Matching a desired density across crystals that contain carbon

Calculations with GPAW at the PBEsol level are applied to 13 crystals that contain carbon, one at a time, to find a crystal whose density is 3.2 g/cm³ within 0.2 g/cm³.

The table below gives the mean atomic mass of each candidate, which is known beforehand.

| candidate | structure | mean atomic mass (u) |
|---|---|---|
| Lu6ZnInC2 | P4/mmm | 125 |
| Nb2C | CdI2 type | 66 |
| YScC3N6 | Cm | 23 |
| Ti4ZnSnC2 | P-6m2 | 50 |
| TiSi3C4 | P3m1 | 23 |
| ZrSiSnC | Pmm2 | 63 |
| Na2PC2N | Pmm2 | 19 |
| Sc3PbC | Pm-3m | 71 |
| Ti2SiC | P-6m2 | 34 |
| Hf2Ti2CN | P2 | 80 |
| ZrNbC2 | R-3m | 52 |
| Sc3GaC | Pm-3m | 43 |
| TaSiC2 | P-4m2 | 58 |

The choice of candidates was guided by earlier results for crystals that contain carbon, in which a higher mean atomic mass is mostly accompanied by a higher density.

The search starts with Hf2Ti2CN, for which the calculation gives 9.3 g/cm³.

Too high a result leads next to Na2PC2N, whose mean atomic mass of 19 u is lower, and the calculation gives 1.7 g/cm³.

A straight line through the last two results puts the target at a mean atomic mass of about 31 u. Of the remaining candidates, Ti2SiC comes nearest with 34 u, and it gives 4.4 g/cm³.

The value lies above the target, which points to a candidate whose mean atomic mass is lower. For YScC3N6, with 23 u, the result is 3.3 g/cm³.

As this result meets the target within the tolerance, this crystal is the one being looked for, and the search was complete after four runs.